### On the strain along [001] under uniaxial stress required for a chosen volume per atom in Ba3Ti2SnO9 (Amm2)

The aim is to find the strain along [001] under uniaxial stress at which Ba3Ti2SnO9 (Amm2) has a volume per atom of 13.755 Å³, to within 0.010 Å³. Each run uses SevenNet-l3i5 in SevenNet. Only the settings 0, +0.8, +1.6 and +2.4 % can be computed.

Starting at 0 %, the calculation returns 13.673 Å³. The value so far is too low. Since stretching a crystal usually gives it more volume, the next setting is +0.8 %. It gives 13.752 Å³. This is within the tolerance, and the search ends.